# Biaxial strain in the (100) plane required for a given volume per atom of Ti2TaNbO8 (Pm)

For Ti2TaNbO8 (Pm), the biaxial strain in the (100) plane is varied until the volume per atom equals 11.75 Å³ within 0.01 Å³. Each run uses PET-OMat-S in UPET. For this search, runs are limited to 0, +0.8, +1.6 and +2.4 %.

Run 1 is made at 0 %. Result: 11.54 Å³.

So far the result is too low. It is known that stretching a crystal usually gives it more volume. The next setting is therefore +0.8 %, and it yields 11.61 Å³.

A straight line through the two latest results gives about +2.40 %. The nearest setting that can be used is +2.4 %. It gives 11.75 Å³.

With this result inside the tolerance of the target, the search is complete.